For Si3GeO8 (P321), the biaxial strain in the (0001) plane was sought at which the in-plane stress equalled 0.61 GPa to within 0.10 GPa. The in-plane stress was calculated with MACE-MPA-0+D3(BJ) using MACE 0.3.16. The calculations were restricted to -2, -1, +1 and +2 %, and no other settings were available.

The search began at -2 %, where the result was -1.54 GPa.

The current value was too low, and because more stretching needs more tensile stress, the search turned to the side this implied. At -1 % the result was -0.74 GPa.

A straight line through the last two results reached the target at about +0.7 %. The nearest available setting was +1 %, which gave 0.67 GPa.

This value satisfied the tolerance set for the target, and the search finished after three runs in total.